To determine the biaxial strain in the (0001) plane at which Si7GeSn2 (R3m) attains an in-plane stress of -3.058 GPa, within 0.500 GPa, a series of r2SCAN calculations was carried out in VASP 6.6.1. Calculations are available only at -3, -1.5, +1.5 and +3 %, so the search is confined to these settings.

A first run at +1.5 % produces 2.536 GPa. Because more stretching needs more tensile stress, a result that is too high points to the side of the range where -1.5 % lies, and the run at that setting gave -2.770 GPa. This lies within the tolerance, and the search ended there.